To find which of 9 films with (11-20) faces that contain nitrogen has a band gap within 0.1 eV of 2.4 eV, I calculated the candidates in turn with r2SCAN+rVV10, using the unnamed code. The table below lists the mean nearest-neighbour distance of each candidate, which I took from earlier calculations.

| candidate | crystal structure | film | mean nearest-neighbour distance (Å) |
|---|---|---|---|
| LaY4N5(11-20) | R-3m | 3.5 Å | 2.1685 |
| NbN(11-20) | WC type | 5.8 Å | 2.1134 |
| ScInN2(11-20) | – | 7 Å, Sc at the surface | 2.0589 |
| ZrZnN2(11-20) | P3m1 | 8.2 Å | 1.9639 |
| Y2ScGaN4(11-20) | R3m | 4.9 Å | 2.0996 |
| WMoN2(11-20) | P3m1 | 8.7 Å | 1.9830 |
| Al3GaP2N2(11-20) | P3m1 | 7.0 Å | 2.0137 |
| MgCN2(11-20) | P6_3/mmc | 8.1 Å | 1.4440 |
| Al2PN(11-20) | P3m1 | 8.7 Å | 1.9720 |

The choice was guided by earlier results on films with (11-20) faces that contain nitrogen: those with a larger mean nearest-neighbour distance mostly have a smaller band gap.

For MgCN2(11-20), my first calculation, I got 3.6 eV.

The result exceeded the target, and a candidate with a larger mean nearest-neighbour distance was chosen, ZrZnN2(11-20) at 1.9639 Å. This gave 2.5 eV.

So this one fits, and I did not need to look further.